**Screening films that contain cobalt by density of states at the Fermi level**

PBEsol calculations in the unnamed plane-wave code are run on 8 films that contain cobalt, one at a time, until one shows a density of states at the Fermi level of 0.8 states/eV per atom within 0.1 states/eV per atom.

Earlier calculations give the mean nearest-neighbour distance of each candidate:

<table>
<tr><th>candidate</th><th>crystal structure</th><th>film</th><th>mean nearest-neighbour distance (Å)</th></tr>
<tr><td>VCoCu(010)</td><td>Imm2</td><td>14.0 Å</td><td>2.44</td></tr>
<tr><td>CoNiB2(100)</td><td>Pmn2_1</td><td>5.9 Å</td><td>1.91</td></tr>
<tr><td>MnFe2Co(110)</td><td>P4/mmm</td><td>3.9 Å</td><td>2.35</td></tr>
<tr><td>Co2NiSi6(100)</td><td>I4/mmm</td><td>5.6 Å</td><td>2.28</td></tr>
<tr><td>CoPdSi2(001)</td><td>P2_1</td><td>9.2 Å</td><td>2.33</td></tr>
<tr><td>Co3Se4(001)</td><td>C2/m</td><td>15.8 Å</td><td>2.30</td></tr>
<tr><td>CoRh(010)</td><td>Amm2</td><td>5.5 Å</td><td>2.45</td></tr>
<tr><td>CoB(001)</td><td>Pnma</td><td>5.8 Å</td><td>1.88</td></tr>
</table>

Earlier results for films that contain cobalt show that those with a larger mean nearest-neighbour distance mostly have a higher density of states at the Fermi level. This guides the choice. VCoCu(010) is calculated first and gives 1.0 states/eV per atom. This is too high, so the next candidate has a smaller mean nearest-neighbour distance: MnFe2Co(110), at 2.35 Å. It gives 1.5 states/eV per atom. Contrary to what its mean nearest-neighbour distance suggests, the value for MnFe2Co(110) moved away from the target. Factors other than the mean nearest-neighbour distance matter, and the search goes on. To bring the value down, the next choice has a smaller mean nearest-neighbour distance: CoNiB2(100), with 1.91 Å, giving 0.6 states/eV per atom. To raise the value, the next choice has a larger mean nearest-neighbour distance: Co3Se4(001), with 2.30 Å, giving 0.8 states/eV per atom. This crystal is the one that was looked for, so the search ends after four runs.